# Matching a required electron affinity within a set of films that contain chlorine

The question considered is which of 10 films that contain chlorine reaches an electron affinity of 3.6 eV, with a tolerance of 0.1 eV. The electron affinity is computed candidate by candidate, with PBE in CP2K. All calculations start from structures previously relaxed with PBEsol. The band gap of each candidate is known from earlier calculations and is listed below.

```
candidate       crystal structure                               film  band gap (eV)
RbCl(001)               rock salt                             16.4 Å           4.82
Si4Cl(111)                      –  13 Å, H-capped, Cl at the surface           0.96
Li2BrCl(11-20)               P3m1                             16.0 Å           5.21
BaHCl(100)                 P4/nmm                              6.5 Å           3.17
Li4BrCl3(010)                C2/m                              9.1 Å           4.74
BaCSNCl(010)               P2_1/m                              9.1 Å           3.99
PbHCl(11-20)             P6_3/mmc                              7.8 Å           0.96
Rb2K3Cl5(010)                C2/m                             10.7 Å           4.34
GaCl2(001)                   Pnna                             14.2 Å           3.66
CuCl(10-10)              wurtzite                              6.4 Å           1.37
```

Earlier results for films that contain chlorine show that those with a larger band gap mostly have a smaller electron affinity. This guides the choice of the next candidate.

1. The first candidate is RbCl(001), with an electron affinity of 1.1 eV.
2. Too low, so the search moves to a smaller band gap. CuCl(10-10), with 1.37 eV, gives 3.6 eV.

This crystal is the one that was sought, and the search ends here.